**Selection from films that contain phosphorus on the basis of electron affinity**

Which of 11 films that contain phosphorus has an electron affinity of 4.9 eV, within 0.1 eV? Candidates are calculated one by one, using WC in GPAW. All structures were first relaxed at the PBE level. The band gap of each candidate is known from earlier calculations and is listed below.

```
candidate	crystal structure	film	band gap (eV)
Ga2AsP(11-20)	R3m	8.0 Å	1.13
Al3AsP2(010)	Imm2	11.8 Å	1.01
Al6As5P(10-10)	P31m	18.1 Å	1.46
AlGa2P2N(100)	Imm2	7.3 Å	0.42
B2PN(11-20)	R3m	8.7 Å	0.21
GaIn2SbP2(11-20)	P3m1	8.5 Å	0.90
AlGaSbP(11-20)	R3m	8.3 Å	0.95
Ga5AsP4(010)	Cm	5.9 Å	0.43
GaP(11-20)	wurtzite	5.8 Å	1.14
AlGaPN(11-20)	R3m	5.3 Å	0.62
AlGaInP3(11-20)	P3m1	4.0 Å	2.01
```

Among films that contain phosphorus, a larger band gap has generally gone with a smaller electron affinity in earlier results, and the search is steered accordingly.

The first candidate is AlGaInP3(11-20), with an electron affinity of 3.7 eV. The value falls short of the target. We therefore moved to Ga5AsP4(010), whose band gap is smaller at 0.43 eV, and obtained 4.9 eV. The result lies within tolerance of the target of 4.9 eV, so the search closes with this crystal.